**Selecting one of the point defects in crystals that contain arsenic by its change in volume per atom**

Calculations with GFN1-xTB in tblite search 10 point defects in crystals that contain arsenic for a change in volume per atom of 2.82 %, within 0.10 %. One candidate is calculated at a time.

The following table shows the distance to the site's neighbours for each candidate, taken from earlier calculations.

```json
[
  {"candidate": "AlGa3As2P2", "crystal structure": "Pmm2", "defect": "16.7% Cd", "mean distance to neighbours (Å)": 2.68},
  {"candidate": "Al2Ga2BiAs3", "crystal structure": "Pm", "defect": "P-doped, cell of 32 atoms", "mean distance to neighbours (Å)": 2.51},
  {"candidate": "In4AsP3", "crystal structure": "R3m", "defect": "Sb-doped, cell of 32 atoms", "mean distance to neighbours (Å)": 2.77},
  {"candidate": "Ga5InAs6", "crystal structure": "P3m1", "defect": "Zn-doped, cell of 48 atoms", "mean distance to neighbours (Å)": 2.51},
  {"candidate": "Al3Ga3SbAs5", "crystal structure": "P3m1", "defect": "8.33% Si", "mean distance to neighbours (Å)": 2.50},
  {"candidate": "B3AsN2", "crystal structure": "P3m1", "defect": "S-doped, cell of 24 atoms", "mean distance to neighbours (Å)": 1.97},
  {"candidate": "Al4As3P", "crystal structure": "Amm2", "defect": "Sb-doped, cell of 32 atoms", "mean distance to neighbours (Å)": 2.58},
  {"candidate": "AlGa2BAs4", "crystal structure": "P3m1", "defect": "Cd-doped, cell of 72 atoms", "mean distance to neighbours (Å)": 2.55},
  {"candidate": "Ga2In3As5", "crystal structure": "I-4m2", "defect": "20% Te", "mean distance to neighbours (Å)": 2.88},
  {"candidate": "Ga2AsP", "crystal structure": "P3m1", "defect": "Se-doped, cell of 36 atoms", "mean distance to neighbours (Å)": 2.59}
]
```

Earlier results for point defects in crystals that contain arsenic show that those with a larger distance to the site's neighbours mostly have a larger change in volume per atom. This trend guided the choice of candidates. The first candidate is P-doped Al2Ga2BiAs3. Its change in volume per atom is -0.44 %. The value is too low. The search moves to a larger distance to the site's neighbours. Ga2In3As5 with 20% Te, with 2.88 Å, gives 7.11 %. The last two results define a straight line. It reaches the target near a distance to the site's neighbours of 2.67 Å. AlGa3As2P2 with 16.7% Cd, with 2.68 Å, is closest. It yields 2.78 %. This is the crystal that was looked for. No further crystals were checked.